We look for the pressure that gives AlB3N4 (Imm2) a volume per atom of 9.51 Å³, within 0.05 Å³, using PET-OMAD-S+D3(BJ) calculations in UPET. Keep in mind that calculations are possible at 0, 1, 2 and 4 GPa only.

The first run, at 1 GPa, gives 9.81 Å³. So far the result is too high, and it is known that pressure lowers the volume per atom. The search therefore continues with 2 GPa and obtains 9.54 Å³. The target of 9.51 Å³ is now met within the tolerance, and the search is complete.